### Screening crystals of space group F-43m for minimum direct gap

Calculations with r2SCAN+rVV10 in VASP, carried out for one candidate at a time, are used to find which of 12 crystals of space group F-43m has a minimum direct gap of 3.56 eV within 0.20 eV.

The table below lists the mean nearest-neighbour distance of each candidate, taken from earlier calculations.

```
candidate   mean nearest-neighbour distance (Å)
CsKScAgCl6                                2.732
HfAlIrRu                                  2.699
CsKAgSbCl6                                2.853
LiYRhSb                                   2.861
LiTlGeF6                                  1.969
TiSiO4                                    1.648
CsKLaAgCl6                                2.912
TlAgGeF6                                  2.012
LiScRhSb                                  2.771
NaTlGeF6                                  1.989
HfTiO4                                    1.830
LiLuRhSb                                  2.824
```

Earlier calculations on crystals of space group F-43m indicate that mean nearest-neighbour distance and minimum direct gap mostly move in opposite directions: a larger mean nearest-neighbour distance usually accompanies a smaller minimum direct gap. The candidates are chosen accordingly.

Calculated first, TiSiO4 has a minimum direct gap of 4.79 eV. As the result exceeds the target, the next candidate has a larger mean nearest-neighbour distance. This is LiTlGeF6, at 1.969 Å, which gives 5.17 eV. The calculation for LiTlGeF6 contradicts the rule of thumb, moving the result away from the target. Other factors besides the mean nearest-neighbour distance play a role, and the search continues. Since the result is too high, HfAlIrRu is chosen next for its larger mean nearest-neighbour distance (2.699 Å). Its calculation yields 0.26 eV. A result below the target calls for a crystal with a smaller mean nearest-neighbour distance. The next candidate, NaTlGeF6 (1.989 Å), gives 5.67 eV. A result above the target calls for a crystal with a larger mean nearest-neighbour distance. The next candidate, TlAgGeF6 (2.012 Å), gives 3.46 eV. This crystal is therefore the one sought, and the search ends.